At which pressure does the minimum direct gap of La2O3 (P-3m1) come to 6.468 eV, within 0.005 eV? We answer this with PBE0@PBE calculations in GPAW 26.7.0. Before these calculations, all structures were relaxed with PBEsol. Calculations are only available at the following settings: 0, 2.5, 5, 7.5 and 10 GPa.

The starting point is 0 GPa, with a result of 6.574 eV. A first run at the outermost setting gave a value that was too high. The only way to go from there is toward the other end, so we tried 5 GPa next and got 6.519 eV. A straight line through the last two runs reaches the target at about 9.6 GPa. The nearest available setting is 10 GPa, which gives 6.466 eV. This is close enough to the target of 6.468 eV, and the search ends after three runs.